We look for the biaxial strain in the (0001) plane that brings the strain normal to the plane of Mn5Si3 (P6_3/mcm) to -0.300 %, within 0.060 %, using PBEsol calculations in VASP 6.6.1. Only the settings -1, -0.5, +0.5 and +1 % are available for calculation.

We start at +1 % and obtain -0.615 %. The value so far is too low. Since a crystal that is stretched in a plane usually gets thinner across it, the next run moves to -0.5 %, which gives 0.324 %. Drawing a straight line through the two latest points puts the target near +0.50 %. At +0.5 %, the nearest setting we can use, the value is -0.316 %. This one is within the tolerance, and the search finishes.